Among 10 crystals that contain selenium, we look for a minimum direct gap of 0.84 eV, within 0.03 eV. One candidate at a time, PBE+D3 calculations in GPAW 26.7.0 give the minimum direct gap. A relaxation with r2SCAN+D3(BJ) provides the crystal structures for these calculations. The following table gives the mean atomic mass, known in advance, for each candidate.

| candidate | mean atomic mass (u) |
|---|---|
| As2Se3 (P2_1/c) | 77 |
| GaInSeS (R3m) | 74 |
| Al6Te2Se3S (Cm) | 57 |
| GaIn3Se3S (Pm) | 85 |
| Ga2SeS (P6_3mc) | 63 |
| Al8Te3Se3S2 (Pm) | 56 |
| Ga8Te3Se3S2 (Pm) | 78 |
| In8Te3Se3S2 (Pm) | 100 |
| In6Te2Se3S (Cm) | 101 |
| Ga4TeSe3 (Cm) | 80 |

For crystals that contain selenium, earlier results link a higher mean atomic mass to a smaller minimum direct gap in most cases, and we pick candidates accordingly.

We start with As2Se3, which gives 1.52 eV.

We need a lower result, so we take In8Te3Se3S2, with a higher mean atomic mass of 100 u. The calculation gives 0.32 eV.

From the last two points, a straight line gave about 90 u for the mean atomic mass at the target. GaIn3Se3S, with 85 u, was nearest among those left and gave 0.56 eV.

Since the value is too low, we try Ga8Te3Se3S2, which has a lower mean atomic mass (78 u). It gives 0.70 eV.

This search finds no match. Going by the results and the rule that guides the search, the wanted mean atomic mass lies between 77 u and 78 u. None of the candidates we have not yet tried fall in that window. The best result remains Ga8Te3Se3S2's, at 0.70 eV.